### Finding a crystal of the desired density among crystals that contain zinc

We looked for a crystal with a density of 5.9 g/cm³, within 0.2 g/cm³, among 12 crystals that contain zinc. Each candidate was calculated in turn with r2SCAN in VASP.

Before the search, the mean atomic mass of every candidate was available. These values are listed in the table that follows.

| candidate | structure | mean atomic mass (u) |
|---|---|---|
| Zr10ZnCdPb6 | P-31m | 129.62 |
| Zn2CdSe3 | Cmc2_1 | 80.01 |
| ZnAlPS | R3m | 38.85 |
| MgZn2CdSeS3 | Cm | 55.33 |
| ZnSn3O4 | Cmmm | 60.69 |
| ZnBi2 | I4/mmm | 161.11 |
| Ba2ZnOsO6 | Fm-3m | 62.63 |
| MgZn3SeS3 | P3m1 | 49.45 |
| ZnHg3Te4 | Amm2 | 147.19 |
| MgZn2Te3 | P3m1 | 89.64 |
| Zn4Te3Se | P-43m | 90.41 |
| ZnCdCu4Sn2S8 | C2 | 57.87 |

Earlier results for crystals that contain zinc had shown that those with a higher mean atomic mass mostly had a higher density, and this guided the choice. The first candidate was Ba2ZnOsO6, whose density came out at 7.8 g/cm³. This was too high, so a crystal with a lower mean atomic mass was taken next: ZnAlPS, whose mean atomic mass was 38.85 u. It gave 3.2 g/cm³. By a linear estimate through the last two results, the target lay at a mean atomic mass of about 52.81 u. Of those not yet calculated, MgZn2CdSeS3, at 55.33 u, came closest. It gave 4.1 g/cm³. This was too low, so a crystal with a higher mean atomic mass was taken next: ZnSn3O4, whose mean atomic mass was 60.69 u. It gave 7.1 g/cm³. Since the result was too high, the search moved to ZnCdCu4Sn2S8, a crystal with a lower mean atomic mass of 57.87 u. Its value was 4.7 g/cm³. The search concluded after five runs without identifying the crystal. The interval from 57.87 u to 60.69 u was where its mean atomic mass should have fallen, as judged from the results and the rule that had directed the search. None of the untried candidates had a value in that range. The closest value recorded was 7.1 g/cm³, belonging to ZnSn3O4.